We search for the share of Ni replaced by Pt at which the mean nearest-neighbour distance of Ni (fcc) reaches 2.50 Å within 0.02 Å, using PBE calculations in VASP 6.6.1. The available settings are limited to 0, 25, 50, 75 and 100 %.

We start at 50 % and obtain 2.64 Å.

This is too high, and a single run does not show which way to go, so we add a run at 25 %. It gives 2.58 Å.

We extend the step to 0 %, since the last change is in the right direction but insufficient. The result is 2.49 Å.

The search therefore ends after three runs, since the result falls within the tolerance.

Between the runs, exactly 2.50 Å corresponds to roughly 2.8 %.